We look for a minimum direct gap of 3.150 eV, within 0.090 eV, among 12 crystals that contain sulfur, calculating one candidate at a time with LDA in FLEUR MaX-R8.1. All structures had first been relaxed with a separate method, HSE06+D3. This table lists the known mean atomic mass of each candidate.

```
candidate	mean atomic mass (u)
Bi2Te2S (R-3m)	141.0
PdPt3S8 (R-3m)	79.0
CS2 (Cmce)	25.4
HfS2 (CdI2 type)	80.9
GaS (P6_3/mmc)	50.9
SnS2 (CdI2 type)	60.9
W2TeSe2S (P3m1)	114.2
HgS (P3_221)	116.3
La2Te2S (R-3m)	113.0
HfS3 (P2_1/m)	68.7
SiS2 (CdI2 type)	30.7
Mg2Al2Te2S3 (P-3m1)	50.4
```

In earlier results for crystals that contain sulfur, the minimum direct gap mostly falls as the mean atomic mass rises, so a higher mean atomic mass points to a smaller minimum direct gap. This guides our choice. The calculation for La2Te2S, the first candidate, gives 1.171 eV. Since the value is too low, the next candidate has a lower mean atomic mass: CS2 with 25.4 u, giving 3.155 eV. So this is the crystal we wanted, found after two runs.